**Finding the biaxial strain in the (001) plane at which AlGaAu (half-Heusler) has a given Fermi velocity**

We want the Fermi velocity of AlGaAu (half-Heusler) to be 11.097 ×10⁵ m/s, within 0.060 ×10⁵ m/s. The question is which biaxial strain in the (001) plane gives this. Calculations with PBE in FLEUR MaX-R8.1 answer it. Structure relaxation was done earlier, with PBEsol. The allowed settings are 0, +1.5, +3 and +4.5 %. We cannot run a calculation at any other setting.

The first run is at 0 %. It gives 11.409 ×10⁵ m/s.

The first run used a setting at one end of the range, and its value is too high. Only settings on one side remain. The next run uses +1.5 %. It gives 11.116 ×10⁵ m/s. The target of 11.097 ×10⁵ m/s is reached within the tolerance. The search ends after two runs.